## Finding a target minimum direct gap among crystals of space group C2/m

Which of 12 crystals of space group C2/m has a minimum direct gap of 2.75 eV, within 0.10 eV? The minimum direct gap was calculated with HSE06@PBE in GPAW, one candidate at a time. Structures were relaxed with rev-vdW-DF2 first, and the properties were then calculated on those fixed structures with a different method.

Below are the candidates with their mean atomic mass, a property known in advance.

```
candidate,mean atomic mass (u)
MoTeSe,100.84
GeSnBi4Te8,146.29
AlBN2,16.45
GaTlBr2Cl2,84.14
Pb2TeSe,155.24
CdSnI4,123.12
AlPN2,21.49
Sn2TeSe,111.00
WMoTe4,131.70
CdSn3O4,66.57
WMoTe3Se,123.59
Sn2OF2,58.28
```

The choice is guided by earlier results for crystals of space group C2/m. In these, crystals with a higher mean atomic mass mostly have a smaller minimum direct gap.

1. The first candidate is GeSnBi4Te8, whose minimum direct gap comes out at 0.68 eV.
2. The value falls short, which points to a crystal with a lower mean atomic mass. Next is CdSn3O4 (66.57 u), giving 1.87 eV.
3. That is too low, so a crystal with a lower mean atomic mass comes next: AlPN2, with a mean atomic mass of 21.49 u. It gives 2.69 eV.

That matches the target of 2.75 eV, and the search ends with this crystal.